Among 12 films with (010) faces, we look for one whose ionisation energy is 6.82 eV, give or take 0.06 eV, using LDA in GPAW 26.7.0 to calculate one candidate after another. The structures themselves come from an earlier relaxation with PBE.

From earlier calculations, the band gap of each candidate is already known:

```
candidate       crystal structure                    film  band gap (eV)
Ge2N2O(010)                Cmc2_1                  11.7 Å            1.7
ZnCdHgTe3(010)               Imm2                   6.9 Å            1.1
SiO2(010)                      Cc                  13.2 Å            1.6
AlH3(010)                    Pnnm                   7.4 Å            2.6
Zn3TeSeS(010)                  Cm                   4.1 Å            2.7
AlGa4P5(010)                 Imm2                   9.7 Å            1.0
Pb2O3(010)                 P2_1/c                   5.8 Å            1.2
SiGe(010)                    Amm2         5.9 Å, H-capped            1.3
Ta2O5(010)                      –  13 Å, O at the surface            0.9
Si2N2O(010)                Cmc2_1                  11.1 Å            3.1
Zr2SO3(010)                     –  10 Å, S at the surface            2.1
Si2P2O(010)                Cmc2_1                   6.4 Å            1.0
```

Earlier results for films with (010) faces show that those with a larger band gap mostly have a higher ionisation energy. This guides the choice of the next candidate. First up is Ta2O5(010), which gives 5.95 eV. That is too low, so the next candidate should have a larger band gap: Ge2N2O(010), at 1.7 eV. It gives 6.94 eV. A straight-line estimate from the last two runs calls for a band gap of around 1.6 eV. Next comes SiO2(010), the nearest remaining candidate at 1.6 eV, which gives 6.88 eV. That is close enough to the target to end the search, after three runs, with this crystal.